We search 10 crystals that contain palladium for a formation energy of -0.34 eV/atom, within 0.07 eV/atom. Each candidate is calculated in turn with PBE+U in VASP.

For each candidate, the volume per atom from earlier calculations is shown in the table.

```
candidate    structure  volume per atom (Å³)
Nd2EuPd5Sn5       C2/m                 22.47
CsCrPdF6          Imma                 17.27
Gd2Pd2Pb        P4/mbm                 23.53
Gd2Pd3Ge2         Pmma                 20.43
NiPd2F6           Cmce                 14.15
EuMg2InPd3        Pmmn                 21.32
Cs2CoPdF6       I4/mmm                 18.66
Co2PdF6           Cmce                 12.51
GdPdPb2           Cmcm                 26.27
Eu2Pd5Sn4         Cmce                 23.49
```

Earlier results for crystals that contain palladium show that those with a larger volume per atom mostly have a higher formation energy. This guides the choice.

1. The search begins with CsCrPdF6. The calculated formation energy is -2.56 eV/atom.
2. To bring the value up, a crystal with a larger volume per atom is chosen. This is GdPdPb2 (26.27 Å³), which gives -0.39 eV/atom.

That is within the tolerance, so this crystal is the one sought. The search took two runs.